### Which biaxial strain in the (0001) plane gives SiC (P6_3mc) the effective hole mass we want?

The task is to find the biaxial strain in the (0001) plane at which SiC (P6_3mc) has an effective hole mass of 0.511 mₑ, within 0.006 mₑ. I use GLLB-SC in GPAW for the calculations. All calculations start from structures relaxed with another method, PBEsol. For this exercise, runs are possible at 0, +1.5, +3 and +4.5 % only.

I start at 0 % and get 0.615 mₑ.

My first run already used a setting at one end of the range, and its value came out too high. That leaves only settings on one side, so I try +1.5 % next. It gives 0.613 mₑ.

The last step went the right way but not far enough, so I go further, to +4.5 %. This gives 0.489 mₑ.

The target lies between the results at +1.5 % and +4.5 %, so I try +3 %, which lies between them. It gives 0.515 mₑ.

That is close enough to 0.511 mₑ, and the search ends.

By interpolation between runs, the setting for exactly 0.511 mₑ is about +3.23 %.